### Tuning the shear modulus of BPO4 (I-4) by share of O replaced by S

We determine the share of O replaced by S at which the shear modulus of BPO4 (I-4) reaches 36 GPa, within 1 GPa, using PBEsol calculations in VASP. Calculations are available only at 25, 50, 75 and 100 %.

The calculation at 50 %, the starting point, gives 43 GPa.
With the value too high and only one point available, the direction is unclear. A second run at 100 % gives 28 GPa.
Drawing a straight line through the last two results gives about 73 % for the target. At 75 %, the nearest setting available, the result is 36 GPa.
The result meets the target of 36 GPa within the tolerance, ending the search after three runs.